## Screening of crystals that contain silicon for a prescribed shear modulus

The question is which of 12 crystals that contain silicon has a shear modulus equal to 99 GPa to within 5 GPa. Candidates are calculated one after another with PET-MAD-S 1.6, using UPET. Table: volume per atom of each candidate, taken from earlier calculations.

| candidate | structure | volume per atom (Å³) |
|---|---|---|
| Si3Pb3N8 | R-3m | 11.692 |
| NbVSi2 | Pmmm | 14.418 |
| SiSnC2 | I-42d | 12.959 |
| TiTaSi2 | R-3m | 16.474 |
| Hf2WMoSi4 | Pmm2 | 16.279 |
| SiO2 | P4_2/mnm | 7.792 |
| HfSi4GeN8 | I-4 | 10.687 |
| CaSi6N8 | Imm2 | 11.675 |
| Ta6AlSiB4 | C2/m | 13.761 |
| Si4GeC5 | Imm2 | 10.659 |
| HfTiSiC | Pmc2_1 | 13.072 |
| SiGeSn2 | P-4m2 | 28.168 |

For crystals that contain silicon, earlier results indicate that volume per atom and shear modulus mostly move in opposite directions: a larger volume per atom goes with a lower shear modulus. This relation is used to select candidates.

The search begins with Si4GeC5, which gives 171 GPa. To lower the result, TiTaSi2 is chosen, whose volume per atom is larger (16.474 Å³). Its value is 55 GPa. From a linear estimate, the target corresponds to a volume per atom near 14.268 Å³. NbVSi2, with 14.418 Å³, is the nearest remaining choice and gives 67 GPa. Since the value falls short of the target, the search moves to a smaller volume per atom. CaSi6N8, at 11.675 Å³, gives 98 GPa. This is the crystal that was looked for. No further candidates are examined.